**Searching over share of N replaced by As for a target volume per atom in AlN (rock salt)**

The aim here is to find the share of N replaced by As that gives AlN (rock salt) a volume per atom of 15.801 Å³, within 0.500 Å³. I ran the calculations with LDA in VASP 6.6.1. The available settings are 0, 25, 50, 75 and 100 %. No runs are possible between or beyond these values.

The search began at 25 %, with a result of 10.749 Å³.

The result lies below the target, but one run says nothing about the direction, so I added a run at 50 %. That gave 13.317 Å³.

Following a straight line through the last two runs leads to about 74 %. The nearest available setting, 75 %, gave 15.694 Å³.

Since this lies within the tolerance, no further runs were needed. The search took three runs in total.

I collect all the runs from this section in the following table, in the order in which they were made.

| share replaced (%) | volume per atom (Å³) |
|---|---|
| 25 | 10.749 |
| 50 | 13.317 |
| 75 | 15.694 |